A target minimum direct gap among films that contain indium

Which of 10 films that contain indium has a minimum direct gap of 2.2 eV, within 0.1 eV, is determined by calculating the minimum direct gap for one candidate at a time with LDA in the unnamed code.

Values of mean nearest-neighbour distance from earlier calculations are available for all candidates. They are given below.

| candidate | crystal structure | film | mean nearest-neighbour distance (Å) |
|---|---|---|---|
| GaInSbAs(11-20) | R3m | 8.5 Å | 2.54 |
| In3Sb2P(110) | – | 14 Å, P at the surface | 2.67 |
| InCuPI(11-20) | R3m | 6.2 Å | 2.35 |
| Al2InBSb4(11-20) | R3m | 10.5 Å | 2.50 |
| In3AsP2(11-20) | P3m1 | 8.3 Å | 2.52 |
| In3Sb2As(110) | – | 14 Å, As at the surface | 2.71 |
| ScInO3(0001) | R-3 | 4.7 Å | 1.99 |
| In2SiS(11-20) | R3m | 6.4 Å | 2.54 |
| ScInCdO4(11-20) | R3m | 8.5 Å | 2.06 |
| In4As3N(11-20) | R3m | 6.1 Å | 2.41 |

Among films that contain indium, a larger mean nearest-neighbour distance has mostly gone with a smaller minimum direct gap in earlier results. The choice of candidate is guided by this. The minimum direct gap of InCuPI(11-20), taken first, comes out as 0.7 eV. A smaller mean nearest-neighbour distance is sought because the last value is too low. The candidate ScInO3(0001) (1.99 Å) is taken and gives 2.2 eV. The crystal sought is thereby found, and no further candidates are examined.